# Finding the biaxial strain in the (0001) plane at which SiC (P6_3mc) reaches a chosen density

For SiC (P6_3mc), the question is what biaxial strain in the (0001) plane gives a density of 3.22 g/cm³, within 0.01 g/cm³. Runs at different settings were calculated in SevenNet with SevenNet-l3i5. Only a fixed set of settings is available for the runs, namely -3, -2, -1 and 0 %.

The value at 0 %, the first setting tried, is 3.17 g/cm³. The current result is too low. From physics it is known that stretching a crystal usually lowers its density. Following this, the next run used −1 % and gave 3.22 g/cm³. This meets the target of 3.22 g/cm³ within the tolerance, and the search ends.